# Search over pressure for a target lattice parameter c in Li2MoGeO6 (R-3)

The aim is to find the pressure at which the lattice parameter c of Li2MoGeO6 (R-3) reaches 13.035 Å, within 0.008 Å. This is determined by calculations with PET-OMAD-S in UPET 0.3.1. Calculations are available only at 0, 2, 4, 6 and 8 GPa.

The first setting tested was 0 GPa, giving 13.082 Å. Because pressure usually shortens the lattice parameters, a result that is too high indicates on which side the next setting lies. 4 GPa was therefore run, giving 12.997 Å.

A straight line through the last two runs reaches the target at about 2.2 GPa. The nearest available setting, 2 GPa, gave 13.039 Å. With this result inside the tolerance, the search was concluded after three runs.